This search looks for the biaxial strain in its plane that brings the electron affinity of HfS2 (single layer) to 4.78 eV. A deviation of up to 0.01 eV is accepted. All runs use HSE06@PBE in GPAW. The crystal structures were relaxed beforehand with r2SCAN. Calculations could be carried out at -1.5, 0, +1.5 and +3 % and at no other settings.

The first run, at 0 %, gives 4.70 eV.

The value falls short of the target. A second run at -1.5 % is needed to find the direction. It yields 4.78 eV.

The run at -1.5 % gives 4.78 eV, which is close enough to 4.78 eV. This concludes the search.